The question is which pressure brings the lattice parameter a of KAgIBr (R3m) to 4.600 Å, within 0.005 Å. Calculations with PBE in VASP 6.6.1 answer it. Runs are available only at 0, 0.5, 1 and 1.5 GPa.

The first run, at 1 GPa, gives 4.527 Å.

The value is too low. Since pressure usually shortens the lattice parameters, the next setting is 0.5 GPa, which gives 4.560 Å.

From a straight line through the two latest results, the target is expected near -0.11 GPa. At 0 GPa, the nearest setting available, the result is 4.600 Å.

The target was 4.600 Å. This result is within tolerance, and the search stops here.